Among 13 crystals that contain aluminium, one with a formation energy of -1.000 eV/atom, within 0.030 eV/atom, was sought by calculating candidates in sequence with UPET and PET-OMAD-S. The mean nearest-neighbour distance of each candidate is known from earlier calculations and is listed in the following table.

```
candidate    structure  mean nearest-neighbour distance (Å)
AlGa3P3N           R3m                               2.1319
Al4AsN3           Pmm2                               1.9736
AlGaPN            Pmm2                               2.0627
ScAl2As3         P-6m2                               2.6301
GaAlSb2           R-3m                               2.8426
Al6Sb2As3P          Cm                               2.4657
Hf5NbAl2C4        P3m1                               2.3444
AlGa2In2Sb5        R3m                               2.6861
HgAl2Se4           I-4                               2.4413
AlAg6Sb           Pmm2                               2.8425
ZrAl2Ru          F-43m                               2.7386
AlIn4BAs6         C222                               2.4078
Al3In2P5           R3m                               2.4091
```

Among crystals that contain aluminium, a larger mean nearest-neighbour distance has mostly gone with a higher formation energy in earlier results. This guided the choice of candidates.

1. I began with Al3In2P5, which gave -0.398 eV/atom.
2. This is too high, so I turned to a crystal with a smaller mean nearest-neighbour distance: Al4AsN3, whose mean nearest-neighbour distance is 1.9736 Å. It gave -0.994 eV/atom.

Its value matches the target of -1.000 eV/atom within the tolerance, so this is the crystal I was looking for.